## Matching a wanted formation energy within crystals of space group Pmn2_1

Which of 9 crystals of space group Pmn2_1 has a formation energy of -3.59 eV/atom, within 0.10 eV/atom? The formation energy is calculated with HSE06 in the unnamed code, one candidate at a time. The table below gives the volume per atom of every candidate. These values come from earlier calculations.

| candidate | volume per atom (Å³) |
|---|---|
| YSc3O6 | 11.061 |
| Ag3PSe4 | 25.313 |
| PdPtSiGe | 15.478 |
| TiNiSi2 | 12.766 |
| ScGaO3 | 11.543 |
| Ag3AsS4 | 23.050 |
| ZrNiSi2 | 14.181 |
| HfNiSi2 | 13.969 |
| YScO3 | 11.611 |

Among crystals of space group Pmn2_1, earlier results link a larger volume per atom to a higher formation energy in most cases. This guides the search.

We start with PdPtSiGe. The calculated formation energy is -0.67 eV/atom.

The result is too high. We turn to a smaller volume per atom and choose YSc3O6 (11.061 Å³). It yields -3.53 eV/atom.

This crystal meets the target of -3.59 eV/atom. No more candidates need testing.